The search concerned 10 films that contain iron. A density of states near the Fermi level of 1.049 states/eV per atom, with a tolerance of 0.030 states/eV per atom, was to be found, and the candidates were calculated one at a time at the PBEsol level with VASP 6.6.1. Values of mean nearest-neighbour distance from earlier calculations are collected below for all candidates.

| candidate | crystal structure | film | mean nearest-neighbour distance (Å) |
|---|---|---|---|
| FeCoNiO3(001) | – | 13 Å, Ni at the surface | 2.0565 |
| Fe2TeSe(100) | Pmmn | 5.8 Å | 2.3593 |
| FePd3(111) | Cu3Au type | 4.4 Å | 2.5523 |
| FeCoSnO3(001) | – | 13 Å, Sn at the surface | 2.0707 |
| Ta3Fe(001) | – | 13 Å, Fe at the surface | 2.6892 |
| FeNi(110) | – | 10 Å, Fe at the surface | 2.4460 |
| MnFeNi(110) | I4mm | 5.2 Å | 2.4032 |
| MnFe2(001) | Fmmm | 11.9 Å | 2.3844 |
| VFe(110) | CsCl type | 12.0 Å | 2.4012 |
| MgFeO2(11-20) | R-3m | 8.9 Å | 2.0253 |

Since, for films that contain iron, a larger mean nearest-neighbour distance has mostly been accompanied by a higher density of states near the Fermi level in earlier results, candidates are chosen with this in view. A first calculation for FeNi(110) gave 0.870 states/eV per atom. A result below the target was obtained, so FePd3(111) was selected, having a larger mean nearest-neighbour distance of 2.5523 Å. The calculation gave 1.028 states/eV per atom. This crystal meets the tolerance and is recorded as the result of the search, which required two runs.